A target density among crystals that contain manganese

The aim is to find, among 10 crystals that contain manganese, one with a density of 8.2 g/cm³, within 0.1 g/cm³. Candidates are calculated one after another with PBE in VASP 6.6.1.

The candidates and their known mean atomic masses are as follows.

| candidate | mean atomic mass (u) |
|---|---|
| Mn3Al3Rh2 (P-6m2) | 56.45 |
| MnSb (NiAs type) | 88.35 |
| MnCoPdPt (Pmm2) | 103.84 |
| CaMn2O4 (Fddd) | 30.56 |
| Mn2BiSb (P-6m2) | 110.15 |
| Mn2AlIn3Co2 (Fmmm) | 74.90 |
| Mn2Co3Pd3 (P-4m2) | 75.74 |
| Ti2MnFe (P4/mmm) | 51.63 |
| Ba2MnMoO6 (I4/mmm) | 52.15 |
| MnAuSi (half-Heusler) | 93.33 |

The search relies on a trend seen in earlier results for crystals that contain manganese. Those with a higher mean atomic mass mostly have a higher density. The first calculation, for Mn3Al3Rh2, gives 6.1 g/cm³. Too low. The search moves to a higher mean atomic mass and takes Mn2Co3Pd3 (75.74 u). Its result is 9.4 g/cm³. A linear estimate through the last two points gives a mean atomic mass of about 68.73 u. The nearest candidate still untried is Mn2AlIn3Co2, at 74.90 u, and it gives 8.0 g/cm³. Given the rule of the search and the results of three runs, the wanted mean atomic mass should be between 74.90 u and 75.74 u. No candidate that has not yet been tried has a value in that span, so the search ends without a match. The best result was 8.0 g/cm³, for Mn2AlIn3Co2.